Calculations with SevenNet-l3i5 in SevenNet 0.13.0 were made one candidate at a time to find which of 8 crystals that contain aluminium had an elastic constant C11 of 83.1 GPa, with a tolerance of 9.0 GPa. The table below lists the formation energy of the candidates, taken from earlier calculations.

| candidate | structure | formation energy (eV/atom) |
|---|---|---|
| ZnAl2O4 | spinel | -2.633 |
| AlIn3Bi2P2 | R3m | -0.034 |
| ScAlIn2O6 | R-3 | -2.323 |
| AlAgTe2 | R-3m | -0.209 |
| Al2GaB2N5 | R3m | -0.814 |
| LuSc2AlO6 | R3 | -3.388 |
| AlCuSe2 | R-3m | -0.486 |
| Sc2TiAlO6 | P4/mmm | -2.743 |

For crystals that contain aluminium, earlier work had found that the elastic constant C11 tended to be lower when the formation energy was higher. This served as a guide in choosing candidates. The first candidate was Sc2TiAlO6, whose elastic constant C11 came out at 306.3 GPa. Too high a value led to AlAgTe2, whose formation energy of -0.209 eV/atom was higher. The calculation gave 79.9 GPa. It was thus the crystal that had been looked for, with a result matching the target of 83.1 GPa.